# Searching crystals that contain sodium for a target effective electron mass

Which of these 12 crystals that contain sodium has an effective electron mass of 0.72 mₑ, within 0.02 mₑ? The effective electron mass is calculated for one candidate at a time with PBE+D3(BJ) in GPAW 26.7.0. We have the band gap for all candidates from earlier calculations. They are listed here.

| candidate | band gap (eV) |
|---|---|
| NaBH8O7 (P-1) | 4.039 |
| NaSbI2Cl2 (P3m1) | 1.424 |
| Na2O (antifluorite) | 2.134 |
| NaBF4 (Cmcm) | 8.023 |
| Na2SO4 (Fddd) | 5.214 |
| NaInCl4 (C2/m) | 3.227 |
| Na3HI2 (P4/mmm) | 3.735 |
| Na2LiF3 (Immm) | 6.795 |
| Na3Sb (P6_3/mmc) | 0.582 |
| Na2CaH2Cl2 (P4/mmm) | 2.651 |
| NaS (P6_3/mmc) | 1.260 |
| NaNbSb2O6 (P4mm) | 0.692 |

The choice is guided by earlier results for crystals that contain sodium. There, crystals with a larger band gap mostly had a larger effective electron mass. We start with NaInCl4 and get 0.54 mₑ. That is below the target. A crystal with a larger band gap should help, so NaBH8O7 (4.039 eV) is next, giving 2.49 mₑ. By a linear estimate, the target needs a band gap of about 3.302 eV. Among the remaining crystals, Na3HI2 is closest at 3.735 eV. Its result is 0.63 mₑ. The window for the band gap is 3.735 eV to 4.039 eV, based on the results so far and the rule guiding the search. Checked against the untried candidates, it comes up empty. The nearest value we found was 0.63 mₑ, for Na3HI2. The search ends without a match.